I looked for the pressure at which the density of NbPCl (P-6m2) hits 4.962 g/cm³ (tolerance 0.020 g/cm³), using vdW-DF-C09 in SIESTA 5.4.2. Runs are only available at 0, 1.5, 3 and 6 GPa.

A first run at 0 GPa gives 4.734 g/cm³.

So far the result is too low. Because pressure raises the density, the setting moves to 3 GPa, which gives 4.964 g/cm³.

That is close enough, so the search stops after two runs.